The question is at which share of Ir replaced by Ru the bulk modulus of Ir (fcc) reaches 372.0 GPa, within 2.0 GPa. I answered it with PBEsol calculations in VASP 6.6.1. Only the following settings are available for the runs: 0, 25, 50, 75 and 100 %.

A first calculation at 75 % comes out at 358.7 GPa. This falls short of the target. To find out which way to move, the next run is at 50 %, and it comes out at 372.3 GPa. The result is within the tolerance around the target, which ends the search after two runs. For exactly 372.0 GPa, interpolation between the runs gives about 50.6 %.